# Selecting from crystals that contain magnesium by formation energy

We search among 9 crystals that contain magnesium for one with a formation energy of −1.132 eV/atom within 0.070 eV/atom, computing one candidate at a time with AM05 in Quantum ESPRESSO 7.5.

Each candidate comes with a known mean atomic mass, as listed here:

| candidate | structure | mean atomic mass (u) |
|---|---|---|
| MgOsO3 | R-3c | 52.5 |
| KMgF3 | cubic perovskite | 24.1 |
| LaMg2 | cubic Laves | 62.5 |
| MgZnO2 | P4/mmm | 30.4 |
| MgHgTeSe | R3m | 107.9 |
| Mg2Hg2SeS3 | P3m1 | 78.1 |
| MgBeCd2Te4 | P3m1 | 96.1 |
| MgBeHg2Te4 | P3m1 | 118.1 |
| MgZn2O3 | I-4m2 | 33.8 |

Earlier results indicate that, among crystals that contain magnesium, the formation energy is mostly higher when the mean atomic mass is higher. We let this guide the search.

We begin with MgZn2O3 and find −1.761 eV/atom. To raise the result, we pick LaMg2, whose mean atomic mass is higher at 62.5 u. The calculation gives −0.116 eV/atom. The last two results define a line that meets the target at a mean atomic mass of roughly 44.8 u. We choose MgOsO3, with 52.5 u, and get −1.436 eV/atom. The search ends here without a match. The results so far and the search rule place the wanted mean atomic mass between 52.5 u and 62.5 u, but none of the untried candidates falls in that range. The closest value comes from MgOsO3, at −1.436 eV/atom.